# Search over biaxial strain in the (001) plane for a target band gap of Al2Ga2SiO8 (Cm)

This section finds the biaxial strain in the (001) plane giving Al2Ga2SiO8 (Cm) a band gap of 3.45 eV, within 0.02 eV, using PBEsol calculations in VASP. Calculations are available only at -0.75, 0, +0.75 and +1.5 %.

Starting value: 3.36 eV at 0 %.

Below target, direction unknown. Next run at -0.75 %: 3.45 eV.

This is within the tolerance, and the search ends.